Here we search for the share of P replaced by As that gives Ta2WMoP4 (Cm) a lattice parameter a of 8.6669 Å, with a tolerance of 0.0050 Å, by running MACE-MPA-0 calculations in MACE 0.3.16. Runs are available at 0, 8.33, 12.5 and 25 % and at no other settings.

Starting at 8.33 %, the calculation returns 8.5943 Å.
We are below the target, so we need a second point to see the trend. At 12.5 % we get 8.6110 Å.
Drawing a straight line through the last two results, we expect the target near 26.5 %. We run at 25 %, the closest setting we can use, and get 8.6701 Å.
This is within the tolerance of the target, so the search ends here after three runs.